**TaB2 (P6/mmm): finding the pressure that gives the wanted density**

At what pressure does TaB2 (P6/mmm) get a density of 12.58 g/cm³, within 0.02 g/cm³? Calculations with PBEsol in the unnamed plane-wave code answer that. Runs were only possible at 0, 2, 4 and 8 GPa, so the answer is limited to those points.

First try: 0 GPa, which gives 12.42 g/cm³.

So far the result is too low, and pressure raises the density. That points to 4 GPa, and running it gave 12.57 g/cm³.

That matches 12.58 g/cm³ within tolerance, so the search is done.